### Locating the share of C replaced by N that yields a desired lattice parameter c for SiC (P6_3mc)

We determine the share of C replaced by N at which SiC (P6_3mc) attains a lattice parameter c of 9.9735 Å to within 0.0080 Å, using PBE in the unnamed plane-wave code. The accessible settings are restricted to 0, 2.78, 6.25 and 25 %.

We start at 0 % and obtain 10.1293 Å. The opening run at the edge of the range produced a value that is too high. With one side excluded, the search continues at 6.25 %, which yields 10.1077 Å. The result moved toward the target without reaching it. A run further on, at 25 %, returns 9.9735 Å. This value falls inside the tolerance, which concludes the search.